Using VASP with evGW@r2SCAN, the band gap was computed candidate by candidate to find which of 12 crystals of two elements comes to 2.54 eV within 0.30 eV. All crystal structures were relaxed beforehand with HSE06. The table that follows gives the mean atomic mass of each candidate, known in advance.

| candidate | mean atomic mass (u) |
|---|---|
| GeSe2 (P4_12_12) | 77 |
| GeO2 (P4_12_12) | 35 |
| SnS2 (I-42d) | 61 |
| GeS2 (P4_12_12) | 46 |
| GaP (zinc blende) | 50 |
| Ta2O5 (C2/m) | 63 |
| ZnS (zinc blende) | 49 |
| SiO2 (I-42d) | 20 |
| GeSe2 (I-42d) | 77 |
| GeTe2 (P4_12_12) | 109 |
| MgTe (wurtzite) | 76 |
| GaSb (zinc blende) | 96 |

For crystals of two elements, earlier results indicate that the band gap is mostly smaller where the mean atomic mass is higher. This relation was used to choose candidates.

The search opens with MgTe, whose band gap comes out at 4.28 eV. The value lies above the target. The search therefore moves to GaSb, whose mean atomic mass of 96 u is higher, and obtains 0.94 eV. Since the value falls short, a candidate with a lower mean atomic mass comes next. That is GeSe2 (P4_12_12) (77 u), which gives 2.55 eV. For GeSe2 (P4_12_12), the value of 2.55 eV agrees with 2.54 eV within the tolerance.